At which thickness of a film with (10-10) faces does the minimum direct gap of MgTe (NiAs type) come to 2.6 eV, within 0.1 eV? This is answered by HSEsol calculations carried out in VASP. The crystal structures were relaxed with PBE before these calculations. The settings available for runs are limited to 7.3, 11, 14.7 and 18.3 Å.

The calculation at 14.7 Å yields 2.2 eV. The value is too low. To find which way to go, a run at 7.3 Å is made, giving 2.6 eV. Since the target is reached within the tolerance, the search is complete.